### Finding the number of layers that gives MoSe2 (P6_3/mmc) the wanted electron affinity

This page tracks a search: what number of layers brings the electron affinity of MoSe2 (P6_3/mmc) to 3.72 eV, to within 0.01 eV? The calculations use HSE06@PBE in GPAW. A relaxation with rVV10 provides the crystal structures for these calculations. We pick the answer from 1, 2, 3 and 4 layers, because those are the only settings we can run.

Starting at 1 layer, we obtain 3.49 eV.

We begin at the edge of the range and get a value that is too low. This leaves one direction open, so we continue with 3 layers and obtain 3.72 eV.

We reach the target with 3 layers, which gives 3.72 eV.